This search targets a minimum direct gap of 3.12 eV (within 0.03 eV) for Si3Ge3N8 (P-6) by varying the biaxial strain in the (0001) plane. All runs use PBEsol in SIESTA. The settings available to me were -2, -1, 0, +1 and +2 %, and I have no results in between.

I start at -2 % and obtain 3.52 eV.

My first result, obtained at one limit of the settings, exceeded the target. With only one direction left to explore, I ran 0 % next and obtained 3.35 eV.

A straight line through the last two runs reaches the target at about +2.7 %. The nearest available setting is +2 %, which gives 2.84 eV.

From a linear estimate based on the last two runs, I expect the target near +0.9 %. I run the closest available setting, +1 %, and obtain 3.12 eV.

This matches the target of 3.12 eV within the tolerance, so I stopped the search after four runs.